## Matching a target minimum direct gap within a set of crystals of space group I4_1/amd

In this protocol the minimum direct gap of 10 crystals of space group I4_1/amd is calculated one crystal after the other with HSE06 in VASP until one of them reaches 1.06 eV within 0.20 eV. The structures used here were not relaxed in the present calculations but had previously been relaxed with r2SCAN. Already available for every candidate is the mean atomic mass, listed in the following table.

```
candidate  mean atomic mass (u)
NaBiTe2                   121.8
SrCu2O2                    49.3
LuPO4                      45.0
CdFe2O4                    41.2
InPO4                      35.0
ScInN2                     46.9
ZrS2                       51.8
YVS4                       44.7
ScPO4                      23.3
Cu2PbO2                    73.3
```

The choice of candidate follows a trend seen in earlier results for crystals of space group I4_1/amd: where the mean atomic mass is higher, the minimum direct gap is mostly smaller.

The calculation for ScPO4, the first candidate, yields 6.98 eV. Since the result lies above the target, we turn to a crystal with a higher mean atomic mass, namely Cu2PbO2 at 73.3 u. It gives 2.02 eV. This is too high, so the next candidate should have a higher mean atomic mass. We choose NaBiTe2, whose mean atomic mass is 121.8 u, and obtain 0.77 eV. The search ends here without a match. Judging from the results so far and the rule that guided the selection, the sought crystal should have a mean atomic mass between 73.3 u and 121.8 u, yet none of the untried candidates falls within that interval. The closest result was that of NaBiTe2, with 0.77 eV.